We want the pressure at which the band gap of Al2O3 (R-3c) comes to 6.37 eV, give or take 0.04 eV, and we are finding it with LDA in Quantum ESPRESSO 7.5. All geometries come from an earlier relaxation with PBEsol. For now, the set of settings we can run is limited to 0, 5, 10, 15 and 20 GPa.

The first run, at 0 GPa, gives 6.12 eV.
A value that is too low from the very end of the range narrows things down to one side. Our next run therefore used 5 GPa, and it returned 6.36 eV.
That is within the tolerance, so the search ends here after two runs.